## Matching a wanted ionisation energy within a set of films with (11-20) faces

Calculations with r2SCAN in VASP 6.6.1 were made one candidate at a time to find which of 11 films with (11-20) faces had an ionisation energy of 5.013 eV, with a tolerance of 0.040 eV. The mean nearest-neighbour distance of each candidate was known from earlier calculations and is listed in the following table.

| candidate | crystal structure | film | mean nearest-neighbour distance (Å) |
|---|---|---|---|
| AlBSb2(11-20) | R3m | 4.0 Å | 2.31 |
| RbYS2(11-20) | R-3m | 8.2 Å | 2.81 |
| MgScGaO4(11-20) | R3m | 4.9 Å | 1.93 |
| Al5SbAs3P(11-20) | R3m | 6.1 Å | 2.43 |
| Ca2BrN(11-20) | R-3m | 3.7 Å | 2.40 |
| Hg2TeSe(11-20) | R3m | 9.1 Å | 2.66 |
| Mg2PCl(11-20) | P-6m2 | 9.0 Å | 2.57 |
| ZnCdO2(11-20) | P3m1 | 6.8 Å | 1.97 |
| Al3Ga2Sb5(11-20) | R3m | 6.5 Å | 2.66 |
| Ga2AsN(11-20) | R3m | 7.2 Å | 2.04 |
| CdPbTeSe(11-20) | R3m | 8.5 Å | 2.73 |

For films with (11-20) faces, earlier work had found that the ionisation energy tended to be lower when the mean nearest-neighbour distance was larger. This served as a guide in choosing candidates.

Starting with ZnCdO2(11-20), the calculation gave 5.898 eV. Since the result was too high, the search moved to AlBSb2(11-20), a crystal with a larger mean nearest-neighbour distance of 2.31 Å. Its value was 5.373 eV. A straight line through the two most recent results met the target at a mean nearest-neighbour distance of about 2.54 Å. Since Mg2PCl(11-20) came nearest with 2.57 Å, it was taken next and gave 5.189 eV. The result exceeded the target, and a candidate with a larger mean nearest-neighbour distance was chosen, Al3Ga2Sb5(11-20) at 2.66 Å. This gave 5.006 eV. This crystal was therefore the one sought, and the search ended after four runs.